We want the strain normal to the plane of Ti4CN3 (C2/m) to come to −0.590 %, within 0.100 %, by changing the biaxial strain in the (010) plane. Calculations with PBE in Quantum ESPRESSO 7.5 show when it does. Keep in mind that runs can be done at -2, -1, +1 and +2 % and nowhere in between.

We start at −2 % and get 1.153 %.

The value is too high. Since a crystal that is stretched in a plane usually gets thinner across it, the next setting to try is +1 %, which gives −0.537 %.

That is close enough to −0.590 %, so we stop.